This section searches 10 crystals of space group Pnma that contain oxygen for a mean nearest-neighbour distance of 1.5043 Å, with a tolerance of 0.0200 Å. We compute the mean nearest-neighbour distance of one candidate after another with PBEsol in Quantum ESPRESSO 7.5.

For every candidate the mean atomic mass is already known. The table gives it.

<table>
<tr><th>candidate</th><th>mean atomic mass (u)</th></tr>
<tr><td>Al2SiO5</td><td>20.3</td></tr>
<tr><td>ScBiO3</td><td>60.4</td></tr>
<tr><td>Al2SnO5</td><td>31.6</td></tr>
<tr><td>MgSiO3</td><td>20.1</td></tr>
<tr><td>V2PbO6</td><td>45.0</td></tr>
<tr><td>Al2GeO5</td><td>25.8</td></tr>
<tr><td>K2SnO3</td><td>40.8</td></tr>
<tr><td>Ba2SiO4</td><td>52.4</td></tr>
<tr><td>MgZrO3</td><td>32.7</td></tr>
<tr><td>CaCO3</td><td>20.0</td></tr>
</table>

The choice of candidates draws on earlier results for crystals of space group Pnma that contain oxygen: within this group, a larger mean nearest-neighbour distance mostly accompanies a higher mean atomic mass.

For ScBiO3, our first candidate, the calculation yields 2.1366 Å.

We are above the target and move to CaCO3, whose mean atomic mass of 20.0 u is lower. This gives 1.5011 Å.

Here the result agrees with the target of 1.5043 Å, which identifies this crystal as the one sought.